The question was which of these 17 crystals that contain aluminium reaches a band gap of 0.915 eV, give or take 0.070 eV. I worked through them one by one with PBEsol+D3(BJ) in GPAW 26.7.0.

I already had the mean nearest-neighbour distance of every candidate from previous calculations, listed below.

```
candidate,mean nearest-neighbour distance (Å)
AlGa2InP4 (P-42m),2.3774
Al4SbAsP2 (Amm2),2.4084
GaAlSb2 (P-4m2),2.6258
AlSb (zinc blende),2.6371
AlGa2As2P (Imm2),2.3871
Al2GaAsP2 (I-4m2),2.3704
AlGa2P3 (P3m1),2.3522
AlGaIn2As4 (P-42m),2.4876
Al2InAs2P (I-4m2),2.4351
AlGa3P4 (P-43m),2.3510
GaAlAs2 (R3m),2.4390
Al2Pb (CdI2 type),2.8902
AlCuO2 (P6_3/mmc),1.8682
Al3AsP2 (I-4m2),2.3720
Al2SeS (P6_3mc),2.3682
AlGa2N3 (Cmc2_1),1.9082
Mg2AlAuTe4 (I-42m),2.6513
```

For crystals that contain aluminium, previous results suggest that a larger mean nearest-neighbour distance tends to mean a smaller band gap, and I picked candidates accordingly. The first candidate was AlGa2P3. Its band gap is 1.436 eV. The result exceeded the target, and a candidate with a larger mean nearest-neighbour distance was chosen, AlGaIn2As4 at 2.4876 Å. This gave 0.430 eV. From a linear estimate based on the last two results, the target should be near a mean nearest-neighbour distance of 2.4223 Å. The closest remaining candidate is Al2InAs2P, at 2.4351 Å, which gave 1.245 eV. Too high. Next I took GaAlAs2, whose mean nearest-neighbour distance is larger (2.4390 Å), and got 0.979 eV. So this is the crystal I was looking for, and I stopped after four runs.